# Finding the strain along [11-20] under uniaxial stress that gives Pt2SnSe3S3 (P3m1) a set minimum direct gap

At which strain along [11-20] under uniaxial stress does the minimum direct gap of Pt2SnSe3S3 (P3m1) come to 0.990 eV, within 0.005 eV? We find out with r2SCAN+D3(BJ) in VASP. We can run the calculation only at -0.75, 0, +0.75 and +1.5 %.

The first run, at 0 %, gives 1.084 eV.

The result lies too high. A single run cannot show the trend. We test -0.75 % and get 1.085 eV.

The last step goes the wrong way. We turn to +0.75 %, on the other side. It gives 1.034 eV.

The last two runs give a linear estimate of about +2.04 %. We choose +1.5 %, the closest setting, and find 0.987 eV.

This lies within the tolerance of the target, so the search ends.